### Search over pressure for a target volume per atom of Nb3Sb2 (R-3m)

The pressure giving a volume per atom of 20.651 Å³ ± 0.030 Å³ for Nb3Sb2 (R-3m) is sought. Runs are made with PBEsol in VASP. The available settings are limited to 0, 1, 2 and 4 GPa.

Run 1, at 0 GPa: 20.790 Å³.

The value so far is too high. Since pressure lowers the volume per atom, the next setting was taken on the side this indicates: 2 GPa, which gave 20.483 Å³.

A straight line through the last two runs reaches the target at about 0.9 GPa. The nearest available setting, 1 GPa, gives 20.635 Å³.

At 1 GPa, 20.635 Å³ lies within the tolerance. The search ends after three runs.